This section searches for the pressure at which LaNi3Pb2 (P6/mmm) has a lattice parameter c of 4.11 Å, within 0.01 Å. The runs use SevenNet-l3i5 in SevenNet. No values are stored for settings other than 0, 1.5, 3 and 4.5 GPa.

First, at 4.5 GPa: 4.05 Å. So far the result is too low, and pressure usually shortens the lattice parameters. This points to 3 GPa as the next setting. It gives 4.07 Å. By a linear estimate from the last two runs, the target lies at about 0.0 GPa. Running at 0 GPa, the nearest available setting, gives 4.11 Å. Since this lies within the tolerance of the target, no further runs are needed.